We search 15 crystals that contain titanium for a density of states near the Fermi level of 0.59 states/eV per atom, allowing a tolerance of 0.06 states/eV per atom. Each candidate is treated individually with FLEUR at the LDA (VWN) level. The crystal structures entering these calculations had been optimized with PBE. The candidates and their known mean atomic mass are listed as follows.

```
candidate          mean atomic mass (u)
TiC (rock salt)                   29.94
TiAl (WC type)                    37.42
TiNbSi2 (Immm)                    49.24
LuTi5 (P6/mmm)                    69.05
TiNbSiC (P4/mmm)                  45.22
TiSi (Cmmm)                       37.98
Ti2Cu3IrW2 (I4mm)                105.78
TiW (P4/mmm)                     115.85
HfTi2MoN4 (P3m1)                  53.28
Ti4NbN5 (C2/m)                    35.44
Ti2NiCu3W2 (I4mm)                 89.09
TiAl2 (Cmmm)                      33.94
Ti7Nb (Im-3m)                     53.50
TiAlCoMo (F-43m)                  57.43
TiMo (Cmmm)                       71.91
```

Within crystals that contain titanium, a higher mean atomic mass has mostly been found together with a higher density of states near the Fermi level in previous results, and this observation informs which candidate is examined next. Calculation of the density of states near the Fermi level of Ti4NbN5, the first candidate, gives 0.43 states/eV per atom. This result is too low, so a crystal with a higher mean atomic mass is chosen next: TiNbSiC, with a mean atomic mass of 45.22 u. It gives 0.45 states/eV per atom. A linear estimate from the two most recent results suggests a mean atomic mass of approximately 113.68 u. The nearest remaining candidate is TiW, with 115.85 u, which yields 1.34 states/eV per atom. The linear estimate based on the preceding two results gives a mean atomic mass of roughly 56.33 u. We therefore calculate TiAlCoMo (57.43 u), the closest remaining candidate, and obtain 1.36 states/eV per atom. Contrary to the rule of thumb, TiAlCoMo moved the result away from the target. Evidently the mean atomic mass does not account for everything, and the search goes on. With the result too high, TiNbSi2 is selected for its lower mean atomic mass (49.24 u). Its calculated value is 0.50 states/eV per atom. A straight line through the last two results places the target at a mean atomic mass of about 50.10 u. Among the remaining candidates, HfTi2MoN4 (53.28 u) comes closest and gives 0.59 states/eV per atom. Its result meets the target of 0.59 states/eV per atom, so this is the crystal that was looked for.